This page tracks a search through 15 crystals that contain lutetium for a shear modulus of 68.5 GPa within 2.0 GPa, with each candidate calculated separately in MACE 0.3.16 at the MACE-MPA-0 level. We start from the mean nearest-neighbour distance of each candidate, which earlier calculations provide, as shown in the following table.

| candidate | mean nearest-neighbour distance (Å) |
|---|---|
| Lu2Si3N4O3 (P-42_1m) | 1.7852 |
| LuVHg (I4mm) | 2.9845 |
| Lu2NbAlO7 (Cm) | 1.8953 |
| LuTiTeO6 (P312) | 2.0271 |
| LuNiPtSi2 (I4mm) | 2.4591 |
| LuBi2 (Cmce) | 3.1881 |
| LaLu2AlO6 (Pmn2_1) | 1.9905 |
| LuScTa2O8 (P2) | 1.9738 |
| LuYSi2O7 (C2/c) | 1.7500 |
| EuLu3Cd2Hg2 (P-4m2) | 3.1871 |
| LaLu2YO6 (Pmn2_1) | 2.2186 |
| LuY2ScO6 (R3) | 2.1604 |
| LuNiBi (half-Heusler) | 2.7729 |
| LaLuS3 (C2/m) | 2.7155 |
| Lu2ScGaS6 (P-6m2) | 2.5083 |

For crystals that contain lutetium, earlier results suggest that the mean nearest-neighbour distance and the shear modulus mostly move in opposite directions, so those with a larger mean nearest-neighbour distance tend to have a lower shear modulus. This guides the choice.

For LuNiBi, the first candidate, the calculation yields 49.2 GPa.

Because the result is too low, we choose LaLu2YO6 next, whose mean nearest-neighbour distance of 2.2186 Å is smaller. Its value is 69.8 GPa.

Since the result agrees with the target value, 68.5 GPa, within the tolerance, this is the crystal we wanted.